Which biaxial strain in the (001) plane brings the density of ScRu (CsCl type) to 7.39 g/cm³, give or take 0.01 g/cm³? The answer comes from PBE calculations in CP2K 2026.2. At present, the runs are limited to -1, -0.5, 0, +0.5 and +1 %.

At 0 %, the starting run gives 7.30 g/cm³. The value so far is too low. Since stretching a crystal usually lowers its density, the next run uses -1 %, which gives 7.39 g/cm³. That result is close enough to 7.39 g/cm³, and the search stops after two runs.